We seek the share of Al replaced by Ga at which the transverse speed of sound of AlAs (zinc blende) reaches 2.927 km/s within 0.030 km/s, using calculations with PBE in GPAW. Calculations are available only at 0, 25, 50, 75 and 100 %.

At 100 %, the first run yields 2.804 km/s. The value from the first run, made at an extreme setting, is below the target. The search therefore moves to the settings on one side, starting with 75 %, which gives 2.926 km/s. This is within tolerance of the target, and the search ends.